Tuning the density of NbAu2 (P6/mmm) through the biaxial strain in the (0001) plane

Which biaxial strain in the (0001) plane brings the density of NbAu2 (P6/mmm) to 15.71 g/cm³, give or take 0.04 g/cm³? The answer comes from PBEsol calculations in SIESTA 5.4.2. No values are stored for settings other than 0, +1, +2 and +3 %.

At 0 %, the starting run gives 15.98 g/cm³.

It is known that stretching a crystal usually lowers its density. With the current value too high, the next setting is +2 %, and it gives 15.48 g/cm³.

A linear estimate from the previous two runs gives about +1.1 %. Next comes +1 %, the nearest available setting, with 15.73 g/cm³.

With the target of 15.71 g/cm³ met within the tolerance, the search ends.